We determine the strain along [0001] under uniaxial stress for which the mean nearest-neighbour distance of AuSn (NiAs type) equals 2.8259 Å within 0.0020 Å, and we do so by running r2SCAN calculations in VASP 6.6.1. We can only run the calculations at -1.5, -0.75, 0, +0.75 and +1.5 %.

We begin with a run at 0 %, which gives 2.8362 Å. So far the result is too high. We know that stretching a crystal usually moves its atoms apart. This points to −0.75 %, which yields 2.8249 Å. The result falls within the tolerance, so no further run is needed. Interpolation between the runs places the exact value of 2.8259 Å at about −0.684 %.